12 crystals that contain gallium are candidates. Target minimum direct gap: 1.39 eV, within 0.10 eV. Each is calculated in turn with r2SCANh in VASP. All structures had been relaxed with PBEsol before these calculations. Mean atomic mass, already known, for each candidate:

| candidate | structure | mean atomic mass (u) |
|---|---|---|
| GaInSb2 | R3m | 107.0 |
| YScGaN3 | P3m1 | 40.9 |
| GaInSb2 | P3m1 | 107.0 |
| Al2Ga3InN6 | P31m | 38.5 |
| Ga2InN3 | R3 | 49.4 |
| ScGaB2N4 | P-42m | 24.0 |
| GaSb | wurtzite | 95.7 |
| AlGa2SbAs2 | Imm2 | 73.0 |
| GaP | wurtzite | 50.3 |
| Ga2InSb3 | R3 | 103.3 |
| AlGa2InS6 | R3 | 47.4 |
| GaN | wurtzite | 41.9 |

The choice is guided by earlier results for crystals that contain gallium: where the mean atomic mass is higher, the minimum direct gap is mostly smaller.

The first candidate, Ga2InN3, gives 1.91 eV. To bring the result down, AlGa2SbAs2 was tried, having a higher mean atomic mass of 73.0 u. It gives 1.34 eV. It is within tolerance, so this is the crystal sought.